Among 11 crystals of space group Pmmm that contain carbon we look for a crystal whose density is 4.2 g/cm³ to within 0.2 g/cm³. Each candidate is calculated separately with PBE, using the unnamed code. The following table gives the known mean atomic mass of every candidate.

```
candidate  mean atomic mass (u)
As2CO3                     35.0
HfC4                       45.3
Hf2C5                      59.6
BC                         11.4
HfC5                       39.8
ZrTi5C6                    33.6
Zr3TiC4                    46.2
NaC4                       14.2
TiC2                       24.0
WSi2C3                     46.0
GeB2C3                     21.7
```

The choice is guided by a trend seen in earlier results for crystals of space group Pmmm that contain carbon: where the mean atomic mass is higher, the density is mostly higher.

We start with As2CO3, which gives 3.0 g/cm³. The result is below the target. The next candidate should have a higher mean atomic mass, and HfC4 (mean atomic mass 45.3 u) gives 7.7 g/cm³. Joining the last two results by a straight line gives a mean atomic mass of about 37.6 u for the target. Among those left, HfC5 is closest, at 39.8 u, and it gives 4.6 g/cm³. The search ends here without a result. According to the results so far and the rule that guided the search, the mean atomic mass of the wanted crystal should lie in the interval from 35.0 u to 39.8 u. No untried candidate has a mean atomic mass in that interval. The closest value, 4.6 g/cm³, belongs to HfC5.